# Finding the strain along [010] under uniaxial stress that gives In4Ag3AuI4N4 (C2) the wanted volume per atom

The goal is a volume per atom of 23.972 Å³ for In4Ag3AuI4N4 (C2), with a tolerance of 0.030 Å³, and the setting we vary is the strain along [010] under uniaxial stress. Each run is a PBEsol calculation in SIESTA 5.4.2. Runs exist for -1.2, 0, +1.2 and +2.4 %. Those are the only settings we can pick from.

We start at 0 % and get 23.918 Å³.

The value so far is too low. We know that stretching a crystal usually gives it more volume, so the next setting should lie on the side that corrects this. That points to +1.2 %, which gives 24.048 Å³. Between 0 % and +1.2 % there is no other setting to try, and the target of 23.972 Å³ lies between their results. Neither is within the tolerance. The best we have is 0 %, with 23.918 Å³. A straight-line interpolation suggests the target would sit near +0.5 %.